For CaSe (rock salt), the minimum direct gap depends on the biaxial strain in the (001) plane. Runs with PBEsol in Quantum ESPRESSO 7.5 find the biaxial strain in the (001) plane that gives 2.789 eV, within 0.010 eV. Runs are possible only at -3, -2, -1 and 0 %.

First run at 0 %. Result: 2.841 eV.

The first run used a setting at one end of the range. Its value was too high. Only settings on one side remain. The next run uses -1 %. It gives 2.783 eV. This is close enough. The search stops.